On the density of crystals of two elements and the choice of a crystal with a set value

To find which of 14 crystals of two elements reaches a density of 8.106 g/cm³ to within 0.200 g/cm³, candidates were calculated in turn using r2SCAN as implemented in the unnamed plane-wave code.

The mean atomic mass of each candidate is already known and is listed in the following table.

| candidate | mean atomic mass (u) |
|---|---|
| HgBr2 (rutile) | 120.13 |
| Si3Ge (Pmm2) | 39.22 |
| GeSe2 (I-42d) | 76.86 |
| Al2Cu (P4/mmm) | 39.17 |
| InP3 (Cu3Au type) | 51.94 |
| Ga3Sb (I4/mmm) | 82.73 |
| BN (R-3m) | 12.41 |
| SnS (Pnma) | 75.38 |
| SiO2 (P4_32_12) | 20.03 |
| NbSb (zinc blende) | 107.33 |
| HgSb2 (fluorite) | 148.04 |
| ZnO (NiAs type) | 40.69 |
| MoTe2 (C2/m) | 117.05 |
| ZnW (Fd-3m) | 124.61 |

For crystals of two elements, earlier calculations indicate that the density is mostly higher where the mean atomic mass is higher. The search made use of this. A calculation for NbSb, the first candidate, yields 5.788 g/cm³. Too low a value calls for a higher mean atomic mass, so HgSb2, with 148.04 u, follows and gives 8.200 g/cm³. Its result meets the target of 8.106 g/cm³ within the tolerance, which identifies it as the crystal sought.